Which of 16 crystals that contain yttrium has a bulk modulus of 89.60 GPa, within 6.00 GPa? The bulk modulus is calculated for one candidate at a time with PET-OMAD-S in UPET 0.3.1. For each candidate, the mean nearest-neighbour distance from earlier calculations is as follows.

| candidate | mean nearest-neighbour distance (Å) |
|---|---|
| YAsO4 (I4_1/amd) | 1.8171 |
| YOF (R-3m) | 2.3037 |
| Y4Bi3As (Pm-3m) | 3.0628 |
| YSc3GaN5 (Cm) | 2.1821 |
| YZnAu (I4mm) | 2.8945 |
| YTaC2 (R-3m) | 2.2931 |
| YNbO4 (C2/c) | 1.9533 |
| YInPd2 (Heusler) | 2.8959 |
| YSc2Al2N5 (R3m) | 2.1758 |
| YSc3Cu4 (Im-3m) | 2.8289 |
| YSc3Sb4 (R-3m) | 2.9258 |
| YSc2N3 (P2_1/m) | 2.2474 |
| Y2GaN3 (P3m1) | 2.0981 |
| YTlTeS (C2/m) | 2.9160 |
| YGa5N6 (P2/m) | 2.0987 |
| YVB4 (Pmmm) | 1.9695 |

Among crystals that contain yttrium, a larger mean nearest-neighbour distance has mostly gone with a lower bulk modulus in earlier results. The choice of candidates follows this rule.

Starting with YSc3GaN5, the result is 174.89 GPa.

To lower the result, YSc3Cu4, with a larger mean nearest-neighbour distance of 2.8289 Å, is calculated next: 85.43 GPa.

This crystal is therefore the one sought, and the search ends.